The volume per atom of BiSbTe2 (P3m1) should come to 33.701 Å³ (tolerance 0.050 Å³). The biaxial strain in the (0001) plane is varied, and each setting is calculated with PBE+D3 in CP2K. We can set up runs at -3.6, -2.4, -1.2 and 0 % and at no other setting.

Run 1, at -1.2 %, yields 33.346 Å³.

Current value too low. As stretching a crystal usually gives it more volume, 0 % is the setting to try now. It gives 33.701 Å³. This meets the target of 33.701 Å³. Search ends.